# A target minimum direct gap among crystals that contain aluminium

Among 15 crystals that contain aluminium, the task is to find a crystal whose minimum direct gap is 2.107 eV to within 0.200 eV. The minimum direct gap is calculated with G0W0@PBE, in VASP, candidate by candidate. The crystal structures had been relaxed beforehand with LDA. The table gives the known mean atomic mass for every candidate.

```
candidate,mean atomic mass (u)
AlInO3 (R32),38
Al3GaIn2N6 (P3m1),39
ScAlN2 (P3m1),25
Al2AsP (Pmn2_1),40
Sr2NbAlO6 (P4/mmm),39
YAlO3 (R-3),33
AlBN2 (P3m1),16
AlIn3P4 (P-43m),62
AlGa2As3 (P3m1),65
Al3BN4 (P3m1),18
AlInO3 (R3c),38
InAlN2 (P-6m2),42
LaYAl2O6 (R32),38
Sc3AlN4 (Cmmm),27
Al2GaInN4 (I-4),37
```

Earlier results suggest that, within crystals that contain aluminium, the minimum direct gap is mostly smaller where the mean atomic mass is higher. This informs the next choice.

1. The search starts with LaYAl2O6, which gives 6.886 eV.
2. Above target. Next is AlGa2As3, whose mean atomic mass is higher, at 65 u. It returns 1.761 eV.
3. A linear estimate from the last two results places the target near a mean atomic mass of 63 u. The closest remaining candidate is AlIn3P4, at 62 u, which gives 1.997 eV.

Close enough to 2.107 eV, so this crystal is the one looked for.